Here the question is which crystal among 10 crystals of space group Amm2 reaches a mean nearest-neighbour distance of 2.46 Å, within 0.03 Å. We calculate the mean nearest-neighbour distance candidate by candidate with PET-OMAD-S in UPET. We can use the mean atomic mass, which is already known for all candidates, and which the table below lists.

| candidate | mean atomic mass (u) |
|---|---|
| Ta2MoCN2 | 82.98 |
| AlGa2In3N6 | 49.58 |
| In2Cu3Bi | 104.88 |
| Sc5GaN6 | 31.55 |
| Al2B2SbN3 | 29.92 |
| ZrWO5 | 50.72 |
| Al3InAs4 | 61.93 |
| Zn3GaPt3Sn | 121.23 |
| TiNbGe4 | 71.88 |
| AlGa3Sb4 | 90.40 |

Among crystals of space group Amm2, earlier results show that the mean nearest-neighbour distance is mostly larger when the mean atomic mass is higher, which gives us a sensible order in which to test the candidates.

The first candidate is TiNbGe4, and the calculation gives 2.61 Å. Too high. A crystal with a lower mean atomic mass should bring us closer, so we try Al3InAs4 with 61.93 u, which gives 2.48 Å. So Al3InAs4 is the crystal we were looking for, with a value of 2.48 Å, found after two runs.